## Finding the strain along [100] under uniaxial stress that gives Ba2SrTi3O9 (Pmm2) a chosen minimum direct gap

The question is which strain along [100] under uniaxial stress brings the minimum direct gap of Ba2SrTi3O9 (Pmm2) to 2.637 eV, within 0.005 eV. Calculations with r2SCAN in GPAW answer it. The set of possible settings is limited to -1, -0.5, 0, +0.5 and +1 %.

At +1 %, the first result is 2.596 eV. The first setting lay at the edge of the range. The resulting value was too low. The search could only continue in one direction. It continued with 0 %. The value there is 2.638 eV. This is within the tolerance. The search ends. For an exact 2.637 eV, interpolation between runs suggests about +0.024 %.